Sb2S2O (single layer), minimum direct gap. Want 1.950 eV, within 0.008 eV. Will scan strain along the line at right angles to a shortest lattice vector under uniaxial stress. LDA calculations in GPAW 26.7.0. Crystal structures: relaxed with r2SCAN first. The values here were calculated on those. The available settings are 0, +1.2, +2.4 and +4.8 %. Nothing in between can be run.

First run at 0 %: 1.870 eV.

The value from the first run was too low. That run was already at an end of the available settings. So the search moves to the one side left. Next is +2.4 %, with 1.953 eV.

The result is within the tolerance. The search is finished after two runs.